### Search among crystals that contain lead for a prescribed density of states near the Fermi level

The density of states near the Fermi level of 11 crystals that contain lead is computed candidate by candidate at the PBEsol level in VASP until a value of 0.29 states/eV per atom within 0.02 states/eV per atom is obtained. Values of the mean nearest-neighbour distance from earlier calculations are given below for all candidates.

| candidate | structure | mean nearest-neighbour distance (Å) |
|---|---|---|
| TiPbS4 | Cmmm | 2.43 |
| CdNiPb8 | C222 | 2.81 |
| ZrCdPbTe4 | R3m | 2.91 |
| K4PbP2 | R-3m | 3.03 |
| ZrRuPb2O6 | I4mm | 2.11 |
| HfNiPb5 | P4/mmm | 2.95 |
| TiPbS3 | cubic perovskite | 2.55 |
| PtPb | P6/mmm | 2.88 |
| CaTa2Pb2 | P4/nmm | 2.94 |
| SnPb | P3m1 | 3.06 |
| YCo2Pb2 | I4/mmm | 2.68 |

Candidates are selected on the basis that, for crystals that contain lead, earlier results mostly link a larger mean nearest-neighbour distance with a higher density of states near the Fermi level.

The first candidate, ZrCdPbTe4, yields a density of states near the Fermi level of 0.35 states/eV per atom. Since this result is too high, a crystal with a smaller mean nearest-neighbour distance is selected next: PtPb, with 2.88 Å, which gives 0.75 states/eV per atom. Against the rule of thumb, PtPb gives a value further from the target. The mean nearest-neighbour distance is therefore not the only relevant factor, and further candidates are examined. A smaller mean nearest-neighbour distance is sought next because the value is too high, and TiPbS4, with a mean nearest-neighbour distance of 2.43 Å, gives 0.40 states/eV per atom. As the result is too high, ZrRuPb2O6 is calculated next, its mean nearest-neighbour distance of 2.11 Å being smaller. It yields 0.30 states/eV per atom. This crystal is therefore the one sought, and the search was ended after four runs.